Picking a crystal by ionisation energy from films with (100) faces

I look among 11 films with (100) faces for one with an ionisation energy of 5.7 eV, to within 0.1 eV. Each candidate is calculated in turn with HSE06 in the unnamed code. Earlier calculations give the following band gap for the candidates:

| candidate | crystal structure | film | band gap (eV) |
|---|---|---|---|
| SrB2C2(100) | I4/mcm | 10.8 Å | 1.8 |
| Sr5TeSe4(100) | I4/m | 9.9 Å | 3.0 |
| Ba2MgAs2(100) | Cmc2_1 | 6.8 Å | 0.6 |
| CdAg2SiS4(100) | I-42m | 8.3 Å | 1.1 |
| HfO2(100) | P2_1/c | 5.0 Å | 5.2 |
| TeO2(100) | P4_12_12 | 9.7 Å | 4.1 |
| GeSn4Te5(100) | I4 | 14.7 Å | 0.9 |
| ZnCd4Te4Se(100) | I-4m2 | 6.7 Å | 2.1 |
| Zn4BeTe2Se3(100) | Imm2 | 4.0 Å | 3.0 |
| Cd2SiSnP4(100) | I-4 | 11.5 Å | 1.5 |
| Ga2O3(100) | Pbcn | 11.0 Å | 4.0 |

Earlier results for films with (100) faces show that those with a larger band gap mostly have a higher ionisation energy. I use this to choose the next candidate.

1. Run 1 is Zn4BeTe2Se3(100), giving 5.9 eV.
2. Too high, so next a crystal with a smaller band gap: ZnCd4Te4Se(100), at 2.1 eV. It gives 5.7 eV.

This is the crystal sought. Search finished after two runs.